At which biaxial strain in its plane does SnSe (single layer) reach a maximum zone-centre phonon frequency without LO shift of 194.97 cm⁻¹, within 0.70 cm⁻¹? We settle this with PBEsol calculations done in GPAW. We can run the calculation at -2, -1, 0, +1 and +2 %, but not at settings between these values.

At 0 %, the starting point, the result is 198.79 cm⁻¹. This is too high. A single run says nothing about which way the value moves, so we tried −1 % as well and got 194.81 cm⁻¹. That meets the target of 194.97 cm⁻¹ within the tolerance, which ends the search after two runs.